Objective: the biaxial strain in the (0001) plane at which ZnS (wurtzite) has a volume per atom of 19.45 Å³, to within 0.04 Å³. Method: LDA as implemented in VASP. Calculations are available only at the following settings: 0, +1, +2 and +3 %.

The first run, at +1 %, gives 18.93 Å³. It is known that stretching a crystal usually gives it more volume. As the value so far is too low, the search moves to +2 %, which gives 19.19 Å³.

The linear estimate is +3.0 %. The nearest setting, +3 %, is calculated next and gives 19.45 Å³. As this is within tolerance of the target value, no further runs are needed.

The complete run sequence, in order of execution, is given below.

| strain (%) | volume per atom (Å³) |
|---|---|
| 1 | 18.93 |
| 2 | 19.19 |
| 3 | 19.45 |